Among 12 crystals of three elements, one with a band gap of 2.20 eV is sought, within 0.09 eV. The candidates are calculated one by one with revPBE+D3(BJ) in VASP 6.6.1. Each candidate has a known volume per atom from previous calculations. The table shows these values.

```
candidate	structure	volume per atom (Å³)
In2BSb3	P-3m1	22.97
MgZnO2	Pmn2_1	11.98
In2SbAs	R3m	31.40
Ga2SbAs	R3m	25.50
GaInP2	P-4m2	22.46
MgZnO2	R-3m	9.56
AlB5As6	P-6m2	18.04
Cu3SbP	P-6m2	17.90
Al4AsP3	P-43m	20.47
AlB5N6	P-6m2	9.69
Al3Sb2As	Imm2	26.45
Al2AsP	P-4m2	21.09
```

The choice of candidate relies on earlier results for crystals of three elements. In those results, the band gap is mostly smaller where the volume per atom is larger.

1. The first candidate is In2BSb3. Its band gap comes out as 0.00 eV.
2. The value is too low. The next crystal, MgZnO2 (R-3m), has a smaller volume per atom of 9.56 Å³. The result is 2.67 eV.
3. A straight line through the last two results puts the target at a volume per atom of about 11.92 Å³. Of the crystals left, MgZnO2 (Pmn2_1) comes nearest, with 11.98 Å³. It gives 1.78 eV.
4. The linear estimate for the volume per atom is about 10.84 Å³. Of the remaining crystals, AlB5N6 is closest, at 9.69 Å³. The value is 2.17 eV.

This crystal is the one that was searched for.